The target was a mean nearest-neighbour distance of 2.276 Å for Zr4C3N (R-3m), within 0.001 Å, reached by varying the biaxial strain in the (0001) plane. The calculations used PBEsol in Quantum ESPRESSO. Runs were possible only at -2.25, -1.5, -0.75 and 0 %.

At 0 %, the first run gave 2.299 Å. The last value came out too high. As stretching a crystal usually moves its atoms apart, the appropriate side was clear, and -0.75 % produced 2.292 Å. The last two results, joined by a straight line, pointed to about -2.46 %. The nearest setting was -2.25 %, which gave 2.276 Å. This was within the tolerance, and the search for 2.276 Å ended after three runs.